The search varies the strain along a shortest lattice vector under uniaxial stress until the electron affinity of W2MoS6 (single layer) matches 3.930 eV within 0.020 eV, using PBE in CP2K. Before these calculations, a relaxation with PBEsol fixed the crystal structures. Only the settings 0, +1.2, +2.4 and +4.8 % are available for this search.

The initial setting is 0 %, and the result is 3.900 eV. The first result, from a setting at the end of the range, lies below the target. The remaining settings all lie on one side, and the search picks +1.2 % from them. This run returns 3.981 eV. The search ends without a match. The results for 0 % and +1.2 %, two adjacent settings, enclose 3.930 eV but both miss the tolerance. Of the two, 0 % comes closest with 3.900 eV. Interpolating linearly between them gives an estimate of about +0.4 %.